Crystals of space group Cmc2_1 that contain oxygen: search by density

Target: a density of 5.729 g/cm³ ± 0.090 g/cm³, among 8 crystals of space group Cmc2_1 that contain oxygen. Each density is calculated individually with PBE in SIESTA. The mean atomic mass of each candidate is already known:

| candidate | mean atomic mass (u) |
|---|---|
| Si2N2O | 20.04 |
| LaSbO4 | 54.11 |
| MgCd2O3 | 49.52 |
| Sc2TiO5 | 27.22 |
| Sc2ZrO5 | 32.64 |
| MgZn2O3 | 33.84 |
| MgCo2O3 | 31.69 |
| Sc2HfO5 | 43.55 |

For crystals of space group Cmc2_1 that contain oxygen, earlier results link a higher mean atomic mass to a higher density in most cases. This trend guides which candidate is tried next. First, Sc2HfO5 is calculated, giving a density of 5.288 g/cm³. The value falls short. MgCd2O3, with a higher mean atomic mass of 49.52 u, is tried next and gives 5.703 g/cm³. This is the crystal the search was looking for.